### Selection by minimum direct gap from crystals of space group Cm

The search covers 10 crystals of space group Cm. Minimum direct gap is calculated successively with HSE06@PBE in GPAW until a value within 0.10 eV of 1.40 eV is found. Crystal structures were relaxed with PBEsol before these calculations.

Mean atomic mass is already known for each candidate:

| candidate | mean atomic mass (u) |
|---|---|
| AlSbP2 | 52.7 |
| Al2InP3 | 43.6 |
| Li4SiGeO6 | 18.7 |
| Mg2SeS | 39.9 |
| MgCd2HgSe4 | 95.7 |
| YGa2N3 | 45.1 |
| Zn3HgTe4 | 113.4 |
| Al2In2BAs5 | 66.9 |
| MgZn4CdO6 | 41.2 |
| Si9Ge | 32.5 |

In earlier results for crystals of space group Cm, mean atomic mass and minimum direct gap mostly move in opposite directions: a higher mean atomic mass means a smaller minimum direct gap. This informs which candidate is tried.

Mg2SeS is calculated first. Result: 3.82 eV.

This is too high, so a crystal with a higher mean atomic mass is next: MgCd2HgSe4, with 95.7 u. It gives 1.44 eV.

Search complete: this crystal meets 1.40 eV.